Calculations with PET-OMAD-S in UPET, carried out for one candidate at a time, are used to find which of 10 crystals of two elements has a transverse speed of sound of 1.621 km/s within 0.100 km/s.

Earlier calculations give the volume per atom of each candidate, as listed in the following table.

| candidate | volume per atom (Å³) |
|---|---|
| SiC7 (P3m1) | 6.74 |
| AuSb2 (Pa-3) | 24.76 |
| IrRu (P4/mmm) | 13.69 |
| CdPt3 (Cu3Au type) | 15.73 |
| Si2Ge (P3m1) | 20.79 |
| SrLa3 (Cu3Au type) | 37.39 |
| PdSi4 (Ccce) | 15.04 |
| Li3P (P6_3/mmc) | 14.33 |
| Ga6As (R-3m) | 23.29 |
| Si7Ge (P-4m2) | 20.32 |

In earlier work on crystals of two elements, crystals with a larger volume per atom were mostly found to have a lower transverse speed of sound. The search uses this tendency to select candidates.

Si7Ge is taken first and gives 4.235 km/s.

This is too high, so a crystal with a larger volume per atom is taken next: AuSb2, whose volume per atom is 24.76 Å³. It gives 1.567 km/s.

With its result inside the tolerance, this crystal is the one sought, and no further candidates are examined.